# Adjusting biaxial strain in the (100) plane to reach a target in-plane stress in Si2SnO6 (C2/c)

For Si2SnO6 (C2/c), the biaxial strain in the (100) plane is varied until the in-plane stress comes to 2.125 GPa within 0.200 GPa, with each run calculated by SevenNet-0 in SevenNet. We can run the calculations at -1, -0.5, +0.5 and +1 %, and at no other settings.

Starting at −0.5 %, the calculation gives −1.043 GPa. Our value at this stage is too low, and more stretching needs more tensile stress. The next setting is therefore +0.5 %, with a result of 1.042 GPa. A straight line through the last two runs reaches the target at about +1.02 %. The nearest available setting is +1 %, which gives 2.099 GPa. That is close enough to 2.125 GPa, and the search stops after three runs.